Which of 9 crystals of space group Cm that contain selenium has a band gap of 0.227 eV, within 0.040 eV? The band gap is calculated with LDA in CP2K, one candidate at a time. The calculations start from structures that had been relaxed beforehand with PBEsol.

For every candidate, the mean atomic mass is known in advance. The values are as follows.

```
candidate	mean atomic mass (u)
Ge3SnTe2Se2	93.7
MnCdSeS	69.6
Zn4SeS3	54.6
Sn2TeSe	111.0
Ge5Te2Se2S	80.8
CsRb3Se6	86.3
Cd4Pb4SeS7	98.9
Ge4SnTe3Se2	95.0
Cd5HgTe5Se	123.3
```

Since earlier results for crystals of space group Cm that contain selenium show that those with a higher mean atomic mass mostly have a smaller band gap, the mean atomic mass of each candidate offered a guide to where its band gap would lie.

1. For the first candidate, Cd4Pb4SeS7, the calculated band gap is 1.178 eV.
2. This is too high, so a crystal with a higher mean atomic mass is next: Cd5HgTe5Se, whose mean atomic mass is 123.3 u. It gives 0.202 eV.

This crystal is the one that was looked for, and the search ends after two runs.